Which of 8 crystals that contain palladium had a degree of spin polarisation near the Fermi level of 58 %, within 1 %? To find out, we calculated the degree of spin polarisation near the Fermi level of one candidate at a time, using PBE in Quantum ESPRESSO.

The volume per atom of each candidate was already known from earlier calculations. We listed these values in the table below.

| candidate | volume per atom (Å³) |
|---|---|
| InCoAgPd3 (P3m1) | 16.05 |
| Fe2CoPd (P-6m2) | 12.72 |
| Co2PdGe (Heusler) | 12.81 |
| MnPd (NiAs type) | 15.32 |
| MnFeCoPd (P4mm) | 13.10 |
| MnPd (P4/mmm) | 14.80 |
| MnPdAs (P-62m) | 16.10 |
| NiPdPt2 (Pmmm) | 14.48 |

Among crystals that contain palladium, a larger volume per atom had mostly gone together with a lower degree of spin polarisation near the Fermi level in earlier results. This pattern helped us decide which candidate to try. We started with NiPdPt2. Its degree of spin polarisation near the Fermi level was 41 %. Too low. We moved to a crystal with a smaller volume per atom and chose MnFeCoPd, at 13.10 Å³. Its result was 52 %. The result was below the target. We therefore picked Fe2CoPd, with a smaller volume per atom of 12.72 Å³, and got 75 %. Using a linear estimate from the last two results, we expected the target at a volume per atom of about 13.00 Å³. Among the remaining candidates, Co2PdGe was nearest, at 12.81 Å³. It gave 58 %. Since this matched the target of 58 % closely enough, we had found the crystal we wanted.